Calculations with r2SCAN in VASP 6.6.1 are used to determine the strain along [100] under uniaxial stress at which the band gap of HfGeSn2O8 (Cmm2) equals 2.979 eV, within 0.020 eV. The crystal structures had been relaxed beforehand with LDA. Calculations are available only at the following settings: -3, -1.5, 0, +1.5 and +3 %.

The first run, at +1.5 %, gives 2.650 eV.

This is below the target, and a single run does not show which way to go, so a second run is made at −1.5 %. It gives 2.878 eV.

From a straight line through the two latest runs, the target lies at about −2.8 %. The nearest setting available is −3 %. It gives 2.993 eV.

This meets the target within the tolerance. In total, three runs were needed.